A crystal with the chosen maximum zone-centre phonon frequency without LO shift among crystals of space group F222

I am looking for a crystal among 14 crystals of space group F222 whose maximum zone-centre phonon frequency without LO shift is 426.05 cm⁻¹, within 7.00 cm⁻¹. Each candidate is calculated in turn with MACE-MPA-0 in MACE 0.3.16. Earlier calculations already give the volume per atom for every candidate. These values are collected in the following table.

| candidate | volume per atom (Å³) |
|---|---|
| ZrMoSi4 | 15.0 |
| ZrWSi4 | 14.9 |
| NbNiSi2Ge2 | 14.6 |
| TiWSi4 | 13.7 |
| TiNbGe4 | 16.2 |
| TiNbSi2Ge2 | 15.3 |
| HfMoSi4 | 14.9 |
| GaIn3Te2Se2 | 30.5 |
| HfTiSi4 | 15.2 |
| ScVGe4 | 16.2 |
| HfWSi4 | 14.8 |
| Cd2CuAuSi2 | 17.9 |
| VMoSi4 | 13.0 |
| VWSi4 | 13.1 |

Among crystals of space group F222, the volume per atom and the maximum zone-centre phonon frequency without LO shift have mostly moved in opposite directions in earlier results: where the volume per atom is larger, the maximum zone-centre phonon frequency without LO shift is usually lower. The search uses this as a guide. Starting with HfMoSi4, the maximum zone-centre phonon frequency without LO shift is 340.78 cm⁻¹. Too low, so I pick VMoSi4, whose volume per atom is smaller at 13.0 Å³. Its result is 425.42 cm⁻¹. So this is the crystal that fits the target of 426.05 cm⁻¹. The search ends after two runs.